We want to find the biaxial strain in the (0001) plane at which ZrHfTiN3 (P3m1) has an in-plane stress of −7.092 GPa, allowing 0.700 GPa either way. Each run is a calculation with PBE in VASP 6.6.1. Runs are available at -1.5, -0.75, +0.75 and +1.5 % and at no other settings.

A first calculation at +0.75 % yields 3.293 GPa. The result is too high, and more stretching needs more tensile stress. Following that, we choose −1.5 % for the next run and obtain −6.911 GPa. This lies within the tolerance, so we are done.